The aim here is to find which of 13 crystals of four elements has a formation energy of -1.2402 eV/atom within 0.0700 eV/atom, calculating the formation energy with PBE in the unnamed plane-wave code for one candidate at a time. Earlier calculations give the volume per atom of every candidate, and these values are collected in the following table.

| candidate | structure | volume per atom (Å³) |
|---|---|---|
| HfTiSbP | P3m1 | 19.442 |
| Al4SbAsP2 | Amm2 | 23.637 |
| Sc3Al2GaN6 | R3 | 12.752 |
| Hf3TiC2N2 | P4mm | 11.721 |
| NaLiSb2Se4 | Pmm2 | 25.476 |
| HfTiZn2O6 | C2/m | 12.720 |
| GaInAg9Bi | P3m1 | 19.309 |
| NiPtSiGe | Pm | 14.684 |
| AlIn3As2P2 | Amm2 | 26.370 |
| ZnCdSiO4 | Pmma | 11.380 |
| Ca2RuSnO6 | P4/mmm | 12.728 |
| AlInSbN | P3m1 | 22.209 |
| Na4GeCS6 | Cm | 24.432 |

For crystals of four elements, previous results indicate that the formation energy is mostly higher when the volume per atom is larger, and the search made use of this. The first candidate is GaInAg9Bi, whose formation energy comes out as 0.0221 eV/atom. The value is too high, which points to a crystal with a smaller volume per atom, and ZnCdSiO4, whose volume per atom is 11.380 Å³, yields -1.6641 eV/atom. A linear estimate from the two latest results places the target near a volume per atom of 13.373 Å³, so Sc3Al2GaN6, whose volume per atom of 12.752 Å³ is the closest among those remaining, is next. It gives -1.2714 eV/atom. The value is close enough to -1.2402 eV/atom to identify this crystal as the one sought, after three runs.